Picking a crystal by elastic constant C11 among crystals of space group R-3m that contain fluorine

Which of 14 crystals of space group R-3m that contain fluorine has an elastic constant C11 of 82 GPa, within 3 GPa? The elastic constant C11 is calculated with PBEsol in VASP 6.6.1, one candidate at a time.

For each candidate, the formation energy was obtained in earlier calculations. The values are collected here.

| candidate | formation energy (eV/atom) |
|---|---|
| KYF4 | -3.733 |
| BaHgF4 | -2.603 |
| RbYF4 | -3.714 |
| LiAg3H4F8 | -1.536 |
| CsYF4 | -3.696 |
| BaPbF6 | -2.708 |
| KClF2 | -1.709 |
| CaPbF4 | -3.143 |
| CsNaF2 | -2.593 |
| BaGeF6 | -3.129 |
| BaSiF6 | -3.583 |
| CsLuF4 | -3.711 |
| AgHF2 | -1.275 |
| BaSnF6 | -3.099 |

Among crystals of space group R-3m that contain fluorine, earlier results show that a higher formation energy mostly goes with a lower elastic constant C11. We use this to choose the next candidate.

The search begins with CsNaF2, whose elastic constant C11 is 47 GPa. With the value below the target, CsYF4 is chosen for its lower formation energy of -3.696 eV/atom. It yields 88 GPa. Drawing a straight line through the last two results gives a formation energy of about -3.535 eV/atom. The closest remaining candidate is BaSiF6, at -3.583 eV/atom, which gives 102 GPa. For BaSiF6, the value moved the wrong way. The formation energy alone does not decide the outcome, so we keep going. Since the result is too high, we pick a crystal with a higher formation energy, namely BaGeF6 (-3.129 eV/atom), and get 96 GPa. The result is too high, so the search moves to a higher formation energy. For BaHgF4, with -2.603 eV/atom, the value is 82 GPa. Here the search ends, since this is the crystal we wanted.